The task is to find the strain along [0001] under uniaxial stress at which NbPt6Mo (P-6m2) has a mean nearest-neighbour distance of 2.7427 Å, within 0.0008 Å. I use rev-vdW-DF2 calculations in CP2K 2026.2 for it. The available runs cover -2, -1, 0, +1 and +2 %, with nothing in between.

My first run is at -1 %. It gives 2.7479 Å. The value lies above the target. To find the direction, I add a run at -2 %, which gives 2.7483 Å. That moves away from the target, so I turn around and run +1 %. It gives 2.7379 Å. A straight line through the last two results points to about -0.4 %. I run 0 %, the closest setting available, and it gives 2.7432 Å. This lies within the tolerance, so I stop the search.

For reference, this table collects every run from the text above, in the order in which I ran them.

```
strain (%)  mean nearest-neighbour distance (Å)
-1                                       2.7479
-2                                       2.7483
1                                        2.7379
0                                        2.7432
```